Goal: find the biaxial strain in the (001) plane at which Li2AlGaO4 (C2/m) has a minimum direct gap of 6.41 eV within 0.02 eV, using HSE06@PBE calculations in GPAW 26.7.0. Relaxation of the structures had been done with PBE ahead of these runs. At settings other than 0, +1, +2 and +3 %, no runs can be done.

The search begins at 0 %, with a result of 6.54 eV.

With the first run at a limit of the range and its value too high, the remaining choices all lie on one side. The run at +1 % yields 6.41 eV. The target of 6.41 eV is met within the tolerance, and the search is complete after two runs.